**Picking a crystal by elastic constant C33 from among crystals of space group P-3m1 that contain oxygen**

Let's find a crystal among 9 crystals of space group P-3m1 that contain oxygen whose elastic constant C33 is 271 GPa, within 8 GPa. We run Quantum ESPRESSO with PBEsol on one candidate at a time.

From earlier calculations, we already know the formation energy of each candidate:

| candidate | formation energy (eV/atom) |
|---|---|
| YAl2InO6 | -2.831 |
| ScInCu2O4 | -1.802 |
| Sr2CaO3 | -2.872 |
| ScGa2InO6 | -2.301 |
| AlGa2InO6 | -2.060 |
| Al2GaInO6 | -2.388 |
| GaInAg2O4 | -1.135 |
| ScAlCu2O4 | -2.210 |
| BaSr2O3 | -2.728 |

We can use a trend from earlier results: among crystals of space group P-3m1 that contain oxygen, the formation energy and the elastic constant C33 mostly rise together. So when the elastic constant C33 should be higher, we pick a candidate whose formation energy is higher. We start with AlGa2InO6, and its elastic constant C33 comes out as 313 GPa. The result exceeds the target, so a lower formation energy is needed. ScGa2InO6 has -2.301 eV/atom and gives 274 GPa. That matches the target of 271 GPa, and we can stop after two runs.